The task is to find the biaxial strain in the (001) plane that puts the mean nearest-neighbour distance of WSnO5 (Pm) at 1.8834 Å, with a tolerance of 0.0005 Å. We calculate with PBEsol, using the unnamed plane-wave code. The available settings are -1.6, -0.8, 0, +0.8 and +1.6 %. There are no runs at any other setting.

First run, at 0 %: 1.8907 Å.

Current value: too high. The physics says that stretching a crystal usually moves its atoms apart, so the next setting is -0.8 %, and it yields 1.8875 Å.

A straight line through the last two runs reaches the target at about -1.82 %. The nearest available setting is -1.6 %, which gives 1.8837 Å.

That is close enough to 1.8834 Å, within the tolerance, so the search ends after three runs.

Written out in one place, the runs above in the order they were made:

```
strain (%)  mean nearest-neighbour distance (Å)
0                                        1.8907
-0.8                                     1.8875
-1.6                                     1.8837
```